This experiment determines, with PW91 in VASP 6.6.1, the biaxial strain in the (001) plane at which Mo (bcc) has a c-axis Drude plasma energy within 0.02 eV of 8.68 eV. The available settings are limited to -1.6, -0.8, +0.8 and +1.6 %, and each run uses one of these.

An initial run at -1.6 % returns 8.78 eV. The first run used an end setting of the range and its result was too high, so only settings on one side remain. The next is +0.8 %, which gives 8.48 eV.

The last two runs, joined by a straight line, place the target at about -0.80 %. At -0.8 %, the nearest setting available, the result is 8.69 eV. With this result inside the tolerance, the search is concluded.